This section searches 9 crystals of space group I4/mmm that contain niobium for one with a density of states near the Fermi level of 1.5 states/eV per atom. A deviation of 0.1 states/eV per atom is allowed. Each candidate is calculated separately with PBEsol in the unnamed plane-wave code.

For each candidate, the volume per atom is already known from earlier work. The table shows these values.

| candidate | volume per atom (Å³) |
|---|---|
| Nb7Ru | 16.88 |
| Nb2Au3 | 16.97 |
| TaNb7 | 17.53 |
| NbRe2 | 15.52 |
| NbRu2N3 | 9.89 |
| ZrNb2CN2 | 11.17 |
| NbAl3 | 15.66 |
| Nb7Mo | 17.18 |
| TiNbAl2 | 16.02 |

We use a trend to guide the search. For crystals of space group I4/mmm that contain niobium, earlier results link a larger volume per atom to a higher density of states near the Fermi level in most cases.

I started with NbRe2. The calculation gives 0.8 states/eV per atom. The result falls short of the target. The next crystal needs a larger volume per atom. TaNb7 fits this with 17.53 Å³. Its result is 1.5 states/eV per atom. The target of 1.5 states/eV per atom is met within the tolerance. The search over crystals took two runs.